# Looking among crystals of space group P2_1 that contain nitrogen for one with a given band gap

Here the task is to pick, out of 12 crystals of space group P2_1 that contain nitrogen, one whose band gap is 2.23 eV, within 0.20 eV. Each candidate is run separately with PBEsol in Quantum ESPRESSO 7.5.

Already known for every crystal is the mean atomic mass, given in the table below.

```
candidate	mean atomic mass (u)
Cd2SiGeN4	47.70
SiGeN2O	28.95
AlNO4	17.50
Zn3WN4	54.50
AlInBN3	32.44
GaFe2N	48.85
YAlGaN3	37.94
Ga4AsPN2	51.60
Zn2SiGeN4	35.94
YAlInN3	45.45
HfNbNO3	55.57
MgZnSi2N4	25.24
```

Among crystals of space group P2_1 that contain nitrogen, a higher mean atomic mass mostly goes with a smaller band gap, at least in earlier results. That is a useful guide here.

Starting with Zn3WN4, the result is 0.65 eV.

Since the result is below the target, I picked YAlInN3, with a lower mean atomic mass of 45.45 u, and got 2.02 eV.

That is too low, so a crystal with a lower mean atomic mass comes next: YAlGaN3, whose mean atomic mass is 37.94 u. It gives 2.34 eV.

Close enough: this is the crystal that was wanted.